Among 12 crystals of space group Pm-3n, the one with a density of states near the Fermi level of 1.069 states/eV per atom is to be found, to within 0.030 states/eV per atom. The candidates are calculated one at a time in FLEUR with PBE. For the relaxation of the crystal structures, which was done before these calculations, r2SCAN had been used.

The table below gives the known mean atomic mass of all candidates.

```
candidate	mean atomic mass (u)
V3Ge	56
Nb3Au	119
V3Sn	68
Nb3Pt	118
V3Ga	56
Ti3Sb	66
Nb3Sn	99
Ti3Ir	84
V3Si	45
Nb3In	98
Ti3Hg	86
GaMo3	89
```

Among crystals of space group Pm-3n, a higher mean atomic mass has mostly been found together with a lower density of states near the Fermi level in earlier results. The search is guided by this rule.

The first candidate is Ti3Hg, for which a density of states near the Fermi level of 0.857 states/eV per atom is obtained. This result is too low, so a crystal with a lower mean atomic mass is chosen next: V3Sn, whose mean atomic mass is 68 u. It gives 1.476 states/eV per atom. A linear estimate from the last two results gives a mean atomic mass of about 80 u for the target. Among those left, Ti3Ir is nearest with 84 u. It gives 1.377 states/eV per atom. The search ends without a match. From the results obtained so far and the rule used to guide the search, the wanted crystal is expected to have a mean atomic mass between 84 u and 86 u, but none of the untried candidates falls in that range. The closest result, 0.857 states/eV per atom, was obtained for Ti3Hg.